Determination of the strain along [11-20] under uniaxial stress that yields a prescribed volume per atom in ZrNb5CN5 (P3m1)

For ZrNb5CN5 (P3m1), the strain along [11-20] under uniaxial stress giving a volume per atom of 11.156 Å³ within 0.009 Å³ is searched for, using r2SCAN as implemented in VASP. The settings considered here are restricted to 0, +1, +2 and +3 %.

Starting at 0 %, the calculation gives 10.973 Å³. It is known that stretching a crystal usually gives it more volume. With the current value too low, the calculation was therefore repeated at +1 %, which yielded 11.028 Å³. A straight line through the last two runs reaches the target at about +3.3 %. The nearest available setting, +3 %, gives 11.150 Å³. The target is thus reached within the tolerance, and the search was completed after three runs.